Suppose we need the Fermi velocity of Co3Au (Cu3Au type) to be 3.231 ×10⁵ m/s, to within 0.020 ×10⁵ m/s. At which strain along [111] under uniaxial stress does that happen? Calculations with PBEsol in Quantum ESPRESSO can tell us. Before you choose, check which settings are available. The calculations exist only for 0, +1.5, +3 and +4.5 %.

As a first run, we take 0 %. This gives 3.427 ×10⁵ m/s. At this point the search has one direction open: the first run used an end setting and its value was too high. So +3 % is next, and it gives 3.221 ×10⁵ m/s. That is within the tolerance of the target, so the search is finished.